## Search among crystals of space group Amm2 for a given band gap

Among 15 crystals of space group Amm2, one with a band gap of 0.813 eV, within 0.200 eV, is sought. The band gap is obtained with HSE06@PBE in GPAW 26.7.0, one candidate per run. Geometries come from a prior relaxation with PBE.

For each candidate, the mean atomic mass is available in advance:

| candidate | mean atomic mass (u) |
|---|---|
| AlIn3P4 | 62 |
| CsNa2S3 | 46 |
| Al4AsP3 | 34 |
| MgCd3Te4 | 109 |
| MgCd2PbO4 | 65 |
| BaZr2PbO6 | 62 |
| SrLa4PbO8 | 70 |
| CsRb3Pd2Bi2As2 | 117 |
| ZrHf2GeO8 | 54 |
| AlGa3As3P | 61 |
| ZrHf2SiO8 | 50 |
| Cs2LiSbBr6 | 87 |
| MgCd3Se4 | 85 |
| MgZnCd2S4 | 55 |
| KLaZr2O6 | 46 |

The candidates are crystals of space group Amm2. For such crystals of space group Amm2, earlier results link a higher mean atomic mass with a smaller band gap in most cases. The choice relies on this link.

MgCd3Se4 is calculated first and gives 1.689 eV.

The result is too high, so the next candidate has a higher mean atomic mass: Cs2LiSbBr6, at 87 u. It gives 0.951 eV.

This is within the tolerance. The search ends after two runs with this crystal.